# The density of Ti8N5 (P-4m2) as a function of biaxial strain in the (100) plane

I now ask what biaxial strain in the (100) plane brings the density of Ti8N5 (P-4m2) to 5.161 g/cm³, allowing a tolerance of 0.010 g/cm³. To find out, I carried out a series of PBEsol calculations in VASP. Calculations are available only at the following settings: -1.5, -0.75, 0, +0.75 and +1.5 %.

The first run, at +1.5 %, gives 5.011 g/cm³. The value so far is too low. Since stretching a crystal usually lowers its density, I move to +0.75 %, which gives 5.062 g/cm³. On a linear estimate from the last two runs, the target lies at about -0.71 %. The next run was therefore at -0.75 %, which is as close as the settings allow, and it gives 5.155 g/cm³. This lies within the tolerance of the target, so I end the search here, after three runs.